The question was at which biaxial strain in the (001) plane the volume per atom of AlInP2 (P-4m2) comes to 23.27 Å³, within 0.03 Å³. I answered it by calculations with PBE in ABINIT. As it stands, we can compute results at -0.8, 0, +0.8 and +1.6 % and at no other settings.

The starting point was 0 %, where the result was 23.47 Å³. With the result too high, I relied on the fact that stretching a crystal usually gives it more volume. That points towards −0.8 %, which gave 23.29 Å³. With this result the target is met within the tolerance, after two runs.